# Strain normal to the plane of Nb (bcc) as a function of biaxial strain in the (001) plane

This section finds, by PBEsol calculations in the unnamed plane-wave code, the biaxial strain in the (001) plane at which the strain normal to the plane of Nb (bcc) comes within 0.200 % of 1.608 %. Calculations are available only at -1.5, -0.75, +0.75 and +1.5 %.

Run 1: +1.5 %, result -1.721 %. It is known that a crystal that is stretched in a plane usually gets thinner across it. As the value so far is too low, the search continued with -0.75 %. The result was 0.794 %. The straight line through the previous two results meets the target at roughly -1.48 %, so the next run is at -1.5 %, the closest setting available. It gives 1.567 %. The deviation from the target 1.608 % is within the tolerance, so the search stops here.

Runs are tabulated below in the sequence in which they were performed.

\begin{tabular}{lr}
\hline
strain (\%) & normal strain (\%) \\
\hline
1.5 & -1.721 \\
-0.75 & 0.794 \\
-1.5 & 1.567 \\
\hline
\end{tabular}